Strain along [111] under uniaxial stress needed for a given volume per atom in Si (diamond)

This entry records a search for the strain along [111] under uniaxial stress at which Si (diamond) attains a volume per atom of 20.563 Å³ to within 0.020 Å³, using PET-OMat-S in UPET. For this question the available runs cover -1, 0, +1 and +2 % only.

Starting at 0 %, the calculation gives 20.418 Å³. Given that stretching a crystal usually gives it more volume, a result that is too low calls for a move toward +2 %. The run there gives 20.698 Å³. A straight line through the last two runs reaches the target at about +1.0 %. The nearest available setting is +1 %, which gives 20.554 Å³. With this the result falls inside the tolerance, so no further runs are needed.